Which of the crystals that contain hafnium has the volume per atom we want

Among 10 crystals that contain hafnium, is there one whose volume per atom comes to 19.2 Å³, within 0.3 Å³? The volume per atom of each candidate is worked out in turn, using PET-OMat-S in UPET 0.3.1.

The mean atomic mass of each candidate is already known, and is listed below.

| candidate | structure | mean atomic mass (u) |
|---|---|---|
| Hf2Ti2AlN3 | P-3m1 | 65.21 |
| Hf4VN5 | R-3m | 83.49 |
| Zr2HfTiO8 | P2/m | 44.73 |
| ZrHf4C5 | I4/mmm | 86.52 |
| Hf2InN3 | Immm | 85.64 |
| Hf3Ge2 | P4/mbm | 136.15 |
| Hf3Ti2Ga3 | P6_3/mcm | 105.05 |
| HfTa4NbC4 | C2/m | 104.32 |
| HfTaSi8C10 | Cm | 35.21 |
| ZrHfGe2 | Immm | 103.74 |

Earlier results for crystals that contain hafnium show that those with a higher mean atomic mass mostly have a larger volume per atom as well, which helps to guide the choice.

The first candidate is Hf2InN3, with a volume per atom of 12.2 Å³. That is too low, so the next candidate should have a higher mean atomic mass: Hf3Ge2, with 136.15 u. It gives 19.0 Å³. This crystal is the one the search set out to find.